Which of 8 films with (11-20) faces has an electron affinity of 3.8 eV, within 0.1 eV, is determined by calculating the electron affinity for one candidate at a time with vdW-DF-cx in SIESTA 5.4.2. Before these calculations, the structures were relaxed with r2SCAN. Listed below is the band gap of every candidate, as known from earlier calculations.

```
candidate           crystal structure             film  band gap (eV)
MgZnSeS(11-20)                    R3m            8.0 Å            2.8
SiGeSn(11-20)                    P3m1  6.2 Å, H-capped            1.4
GaBN2(11-20)                     P3m1            7.2 Å            2.1
ScAl3N4(11-20)                   P3m1            8.0 Å            2.5
Al4SbAs2P(11-20)                 P3m1            4.1 Å            1.9
InP(11-20)                   wurtzite            8.4 Å            1.6
Al2GaIn2As5(11-20)                R3m            8.3 Å            1.2
GaInP2(11-20)                    P3m1            6.0 Å            1.1
```

Earlier results for films with (11-20) faces show that those with a larger band gap mostly have a smaller electron affinity. For films with (11-20) faces, this is used to guide the choice.

The search starts with GaInP2(11-20), which gives 4.3 eV. With the result too high, InP(11-20) is calculated next, as its band gap of 1.6 eV is larger. The value obtained is 3.8 eV. This result is close enough to 3.8 eV, and the crystal is taken as the one sought. In total, two runs were made.